**The electron affinity of films with (010) faces and the choice of a candidate**

Which of 13 films with (010) faces has an electron affinity of 3.753 eV, within 0.100 eV? The electron affinity is calculated with HSE06@PBE in GPAW 26.7.0, one candidate at a time. Structural relaxation had been carried out earlier with LDA, not with the method of these calculations.

Values of band gap from prior calculations are available for all candidates:

| candidate | crystal structure | film | band gap (eV) |
|---|---|---|---|
| AlIn3As4(010) | Cm | 4.2 Å | 2.191 |
| Ta2O5(010) | Cmmm | 19.3 Å | 2.822 |
| Si2Ge3Sn(010) | Imm2 | 12.0 Å, H-capped | 1.186 |
| Zn2CdHg2Te5(010) | Cm | 6.6 Å | 2.045 |
| ZrO2(010) | P2_1/c | 10.4 Å | 3.412 |
| SiGeSnN4(010) | P2_1/m | 7.8 Å | 1.257 |
| CsPbBr3(010) | Pnma | 4.5 Å | 4.056 |
| HfO2(010) | P2_1/c | 10.3 Å | 3.228 |
| MgZn2S3(010) | Cm | 5.7 Å | 3.811 |
| K2PtS2(010) | Immm | 6.9 Å | 2.447 |
| Si2N2O(010) | Cmc2_1 | 11.0 Å | 4.646 |
| ZrHfO4(010) | Pc | 5.0 Å | 5.303 |
| AlGa2In2As5(010) | Cm | 4.1 Å | 2.263 |

Previous calculations on films with (010) faces show a tendency for the electron affinity to be smaller when the band gap is larger, and this informs the selection. The first candidate is CsPbBr3(010), whose electron affinity comes out as 2.354 eV. Since the result is too low, AlGa2In2As5(010) is chosen next for its smaller band gap of 2.263 eV. The result is 3.336 eV. A straight line through the last two results puts the target at a band gap of about 1.502 eV. Of the candidates left, SiGeSnN4(010) comes nearest (1.257 eV), and it gives 5.174 eV. From a straight line through the last two points, a band gap of about 2.035 eV is expected to meet the target. Zn2CdHg2Te5(010) comes closest at 2.045 eV and gives 3.404 eV. The search ends here without a match. On the results so far and the rule guiding the search, the sought crystal should have a band gap between 1.257 eV and 2.045 eV, but none of the untried candidates falls in that range. The nearest result was that of Zn2CdHg2Te5(010), at 3.404 eV.